## Finding the right biaxial strain in the (0001) plane for a chosen volume per atom in TaWSe2S2 (P3m1)

The aim is to find the biaxial strain in the (0001) plane that gives TaWSe2S2 (P3m1) a volume per atom of 19.83 Å³, within 0.10 Å³. This is worked out with a series of calculations using PBE+D3(BJ) in VASP. The choice is limited to the settings that can actually be calculated, namely -3, -1.5, 0, +1.5 and +3 %.

At 0 %, the first calculation comes out at 19.30 Å³. The value so far is too low. Since stretching a crystal usually gives it more volume, the next setting to try is +3 %, which gives 20.31 Å³. On a straight line through the last two points, the target sits at about +1.6 %. The closest setting available is +1.5 %, with a result of 19.80 Å³. With this result inside the tolerance, the search is complete after three runs.

For reference, here are all the runs, in the order they were carried out.

| strain (%) | volume per atom (Å³) |
|---|---|
| 0 | 19.30 |
| 3 | 20.31 |
| 1.5 | 19.80 |